Finding the biaxial strain in its plane at which MoS2 (single layer) reaches a target electron affinity

To find the biaxial strain in its plane that gives MoS2 (single layer) an electron affinity of 4.86 eV (within 0.04 eV), I ran a series of PBE calculations in Quantum ESPRESSO. Of all the settings one might want, only 0, +1.5, +3 and +4.5 % can actually be computed.

At 0 % the result is 4.28 eV.

At an end of the range, the first value was too low. There is nothing further out to try, so the search steps inward to +1.5 %, where the value is 4.52 eV.

A straight line through the last two runs reaches the target at about +3.6 %. The nearest available setting is +3 %, which gives 4.74 eV.

A linear estimate based on the last two runs suggests +3.8 %. The closest setting is +4.5 %, and the calculation there gives 4.95 eV.

The search ends without a match. Settings +3 % and +4.5 % are neighbours, and their results bracket 4.86 eV, yet both fall outside the tolerance. Of the two, +4.5 % comes closest at 4.95 eV. Interpolating linearly between them puts the target at roughly +3.9 %.